Using VASP 6.6.1 with PBEsol, a series of runs is made to locate the pressure at which the change in volume per atom of LaNb2AgO7 (I-4m2) matches -2.389 % to within 0.300 %. Runs may be carried out at 2.5, 5, 7.5 and 10 GPa, and at no other settings.

Run one is made at 5 GPa and gives -4.256 %. Since the result falls short of the target and one run alone cannot indicate the direction, a second run at 10 GPa is made. This gives -7.791 %.

Fitting a straight line to the last two results puts the target at roughly 2.4 GPa. The closest setting that can be used is 2.5 GPa, and it gives -2.246 %. This falls within tolerance, so the search is complete after three runs.